We seek the share of Si replaced by Ge that brings the lattice parameter a of PtSi2 (fluorite) to 5.9583 Å, within 0.0100 Å, using r2SCAN calculations in the unnamed code. The admissible settings are 0, 37.5, 62.5, 75 and 100 %, and no others.

Starting at 100 %: 6.0160 Å. Since the first run already sat at an end of the range and came out too high, every remaining candidate lies on one side of it. Next: 75 %. Result: 5.9605 Å. This is within the tolerance, and the search ends.